The density of Zn2TeSe (R3m) as a function of biaxial strain in the (0001) plane

At which biaxial strain in the (0001) plane does the density of Zn2TeSe (R3m) reach 5.467 g/cm³, within 0.020 g/cm³? We answered this with calculations using PET-MAD-S 1.6 in UPET 0.3.1. The available runs are restricted to -2.4, -1.2, 0, +1.2 and +2.4 %, and intermediate settings were not computed.

The search began at +1.2 %, where the value is 5.379 g/cm³.

Given that stretching a crystal usually lowers its density, a value that is too low points toward 0 %, and the run there gave 5.475 g/cm³. With this the target of 5.467 g/cm³ is met within the tolerance, and the search is complete.